### Determination of the biaxial strain in the plane normal to [111] at which BaTiO3 (cubic perovskite) reaches a specified band gap

The following runs, performed with LDA in the unnamed code, seek the biaxial strain in the plane normal to [111] that brings the band gap of BaTiO3 (cubic perovskite) to 1.64 eV, with a tolerance of 0.01 eV. Calculations are available only at the following settings: 0, +0.5, +1, +1.5 and +2 %.

At +1.5 %, the initial calculation yields 1.69 eV. Being too high, this value calls for a second run, since the direction cannot be inferred from one point. At +2 % the result is 1.65 eV. The deviation from the target is within the tolerance, and the search stops here.